The aim of this part of the work was to locate the share of Fe replaced by Co for which the density of states near the Fermi level of TiFe (CsCl type) equals 0.49 states/eV per atom within a tolerance of 0.04 states/eV per atom. The calculations were carried out with PBEsol in GPAW. Since runs are possible only at 0, 25, 50, 75 and 100 %, the answer is restricted to these values.

An initial calculation at 50 % yields 0.76 states/eV per atom. With the value above the target and only one run available, we probed the dependence with a calculation at 0 %, which gives 0.40 states/eV per atom.

Because the values at 0 % and 50 % lie on either side of the target, the following run was placed at 25 %, in between, and gives 0.60 states/eV per atom. The target of 0.49 states/eV per atom falls between the results obtained at 0 % and 25 %, which are neighbours among the available settings. Neither result is within the tolerance, however, and the search therefore found no setting. The closest is 0 %, which gave 0.40 states/eV per atom, while linear interpolation puts the crossing at about 11 %.